This brief searches 14 crystals of space group Imm2 for a formation energy of -0.5459 eV/atom within 0.0800 eV/atom. Candidates are calculated one by one with PBEsol in VASP.

Earlier calculations give the following mean nearest-neighbour distance for each candidate.

\begin{tabular}{lr}
\hline
candidate & mean nearest-neighbour distance (Å) \\
\hline
La2ZnSi2Pb & 2.691 \\
ScGaCu2O4 & 1.882 \\
Al2NiCu & 2.480 \\
Mg2Hg3S5 & 2.476 \\
Zn2SiH2O5 & 1.469 \\
GeBi2Te2Se2 & 2.765 \\
Al5As2P3 & 2.387 \\
Al3Co & 2.450 \\
AlGa3InAs5 & 2.476 \\
Al3AsN2 & 1.995 \\
CrOsW2O12 & 1.808 \\
BaSc2TiO6 & 1.981 \\
AlGaAuSb3 & 2.648 \\
InAgBi & 3.080 \\
\hline
\end{tabular}

Earlier results suggest that, within crystals of space group Imm2, the formation energy is mostly higher where the mean nearest-neighbour distance is larger. This informs the next choice. The first candidate is Al3AsN2, with a formation energy of -0.9186 eV/atom. Too low, so the search moves to a larger mean nearest-neighbour distance and takes Al5As2P3, with 2.387 Å. The result is -0.5135 eV/atom. The result is close enough to the target, and the search among crystals stops here.